The aim is to find the biaxial strain in the (001) plane at which the minimum direct gap of SrTe (rock salt) comes to 2.907 eV, within 0.004 eV. Calculations with SCAN in VASP are used for this. Calculations are possible at -1.5, 0, +1.5 and +3 % and at no other settings.

A first run is made at 0 %. It gives 2.879 eV.

This is too low. One run does not show which direction to take, so a second run is made at +3 %. It gives 2.905 eV. This is within the tolerance, and the search ends here.